# Screening crystals of four elements for a target minimum direct gap

The search is for a crystal among 11 crystals of four elements whose minimum direct gap is 1.478 eV within 0.100 eV. Calculations with SCAN in GPAW 26.7.0 are done for one candidate at a time. Prior to these calculations, the geometries were relaxed using another method, LDA.

The mean atomic mass is already known for every candidate and is listed below.

```
candidate    structure  mean atomic mass (u)
ScAlGa2S6           R3                 40.37
LuAl2BiO6       P4/mmm                 53.39
Zn4TeSe2S         Amm2                 72.39
LaAl2BiO6       P4/mmm                 49.78
ScTaSn2O6       P4/mmm                 55.93
AlIn7As2P6          Pm                 72.90
AlGa4In3As8        R3m                 78.11
YScAlN3           P3m1                 33.81
Mg2HfGeO6           R3                 39.57
RbKSn2O3          R-3m                 58.57
AlGaIn4As6        P3m1                 83.79
```

For crystals of four elements, earlier results show that a higher mean atomic mass mostly goes with a smaller minimum direct gap. This was used to guide the choice. Starting with LaAl2BiO6, a value of 3.645 eV is found. The value is too high. A candidate with a higher mean atomic mass, AlIn7As2P6 at 72.90 u, was calculated next and yields 1.115 eV. The linear estimate based on the last two points gives a mean atomic mass of about 69.58 u. Among the candidates not yet calculated, Zn4TeSe2S is closest at 72.39 u. It gives 1.140 eV. Too low a value is obtained, so the search moves to a lower mean atomic mass. ScTaSn2O6, at 55.93 u, gives 1.922 eV. As the result is above the target, RbKSn2O3 was chosen next for its higher mean atomic mass (58.57 u). This gives 1.158 eV. The search is concluded without a match. Based on the results so far and the selection rule used, the sought crystal should have a mean atomic mass between 55.93 u and 58.57 u, but none of the untried candidates falls in that range. The closest result, 1.158 eV, was obtained for RbKSn2O3.